Films with (10-11) faces: screening by density of states near the Fermi level

Candidates are 10 films with (10-11) faces. Want density of states near the Fermi level at 0.705 states/eV per atom, within 0.050 states/eV per atom. r2SCAN in the unnamed code, one at a time. Earlier calculations give the mean nearest-neighbour distance of each candidate. They are listed below.

```
candidate      crystal structure                     film  mean nearest-neighbour distance (Å)
Zr(10-11)                      –  10 Å, Zr at the surface                               3.0876
Os(10-11)                    hcp                   12.5 Å                               2.6183
Zr3O2(10-11)                R-3c                    6.9 Å                               2.1653
FeSn(10-11)               P6/mmm                    5.2 Å                               2.6041
ZrB2(10-11)               P6/mmm                    8.6 Å                               2.0145
ZrO(10-11)                 P-62m                    7.8 Å                               2.1209
Ag2Pd7(10-11)              P-31m                   10.6 Å                               2.7141
AlB2(10-11)               P6/mmm                   10.2 Å                               1.8938
Ni(10-11)                   R-3m                   10.5 Å                               2.4236
InAuSn(10-11)               R-3m                    8.0 Å                               2.7505
```

Among films with (10-11) faces, earlier results link a larger mean nearest-neighbour distance to a higher density of states near the Fermi level in most cases. The choice follows this.

Began with ZrO(10-11), which gives 0.294 states/eV per atom.

This is below the target, so a crystal with a larger mean nearest-neighbour distance is next: FeSn(10-11), with 2.6041 Å. It gives 0.677 states/eV per atom.

This is the crystal we were looking for. The search ends.